## Search for the strain along [001] under uniaxial stress at which Nb3Co3Ru5Mo (Pmm2) reaches a target density

It is to be determined at which strain along [001] under uniaxial stress the density of Nb3Co3Ru5Mo (Pmm2) reaches 10.609 g/cm³, within 0.005 g/cm³. This is answered by calculations with revTPSS in VASP 6.6.1. Runs are restricted to the settings -1, 0, +1 and +2 %.

The search is started at 0 %, where 10.594 g/cm³ is found.

The value obtained so far is too low. Since stretching a crystal usually lowers its density, the next run is made with -1 %, which gives 10.621 g/cm³.

A setting within the tolerance is not found. The results for the adjacent settings -1 % and 0 % lie on either side of the target of 10.609 g/cm³, each outside the tolerance. Of the two, -1 % is closer, at 10.621 g/cm³. The target is estimated to be reached at about -0.6 % by a straight line between them.